Using CP2K with PBE, we calculate the Debye temperature of one candidate at a time until one of the 11 crystals of four elements comes within 20 K of 331 K.

The table below lists the volume per atom of each candidate, taken from earlier calculations.

| candidate | structure | volume per atom (Å³) |
|---|---|---|
| LiCSN | P6_3mc | 21.4 |
| CsAlSO | Imma | 24.7 |
| ZrHfCN | P4/mmm | 12.4 |
| TiZn2GeO6 | R3 | 10.3 |
| ZrSnPb2O6 | P4/mmm | 14.6 |
| TaNbCN | P4/mmm | 10.9 |
| Cd4TeSeS2 | P3m1 | 29.9 |
| HfGe2SnO8 | C222 | 12.8 |
| AlB2SbP2 | P3m1 | 17.1 |
| AlGaIn2Sb4 | Cm | 33.4 |
| Al2InSbP2 | P3m1 | 25.7 |

For crystals of four elements, earlier results give a useful rule: the volume per atom and the Debye temperature mostly move in opposite directions, so a larger volume per atom points to a lower Debye temperature. We let this guide the search.

1. The search starts at AlGaIn2Sb4, and the Debye temperature we obtain is 215 K.
2. Since we are below the target, we move to a smaller volume per atom. The candidate is Al2InSbP2 (25.7 Å³), and it gives 336 K.

This crystal is the one we were looking for, since its result lies within the tolerance of the target.